**Searching crystals of space group Pnma for a given band gap**

I ask which of 8 crystals of space group Pnma has a band gap of 7.63 eV, within 0.10 eV, and calculate the band gap for one candidate at a time with PBEsol in CP2K 2026.2. Before these calculations I relaxed the crystal structures with a different method, r2SCAN. The table below gives the known mean atomic mass of all candidates.

| candidate | mean atomic mass (u) |
|---|---|
| ZrO2 | 41.1 |
| LaYSe3 | 92.9 |
| Pt3B | 149.0 |
| LaInSe3 | 98.1 |
| CaF2 | 26.0 |
| Fe3B | 44.6 |
| PdGe | 89.5 |
| Cs2O | 93.9 |

In earlier results for crystals of space group Pnma, crystals with a higher mean atomic mass mostly had a smaller band gap. I rely on this when picking the next candidate.

1. For PdGe, the first candidate, the result is 0.00 eV.
2. Too low. I therefore pick ZrO2, whose mean atomic mass is lower at 41.1 u, and obtain 2.85 eV.
3. The result stays under the target, so the next candidate should have a lower mean atomic mass. For CaF2, with 26.0 u, I get 7.57 eV.

With this result the crystal matches the target, and I stop.